The aim is to find the strain along [100] under uniaxial stress at which the density of CoNi2Ru (Cc) reaches 9.83 g/cm³, within 0.01 g/cm³. This is determined by calculations with PBE in VASP. The set of admissible settings is restricted to -2.4, -1.2, 0, +1.2 and +2.4 %.

The first run, at +2.4 %, gives 9.72 g/cm³. At this stage the result is too low. It is known that stretching a crystal usually lowers its density. The search therefore moves to 0 %, where the calculated value is 9.83 g/cm³. This is sufficiently close to 9.83 g/cm³, and the search concludes at this point.